At which biaxial strain in the (001) plane does AlBN2 (P-4m2) have a volume per atom of 8.385 Å³, within 0.020 Å³? This is determined with PBEsol calculations in Quantum ESPRESSO. The available settings are limited to 0, +1.5, +3 and +4.5 %. No other values can be run.

Starting at 0 % gives 8.068 Å³.

Stretching a crystal usually gives it more volume. As the value is too low, +3 % is the next setting to try. It gives 8.378 Å³. This is close enough to 8.385 Å³. The search is complete.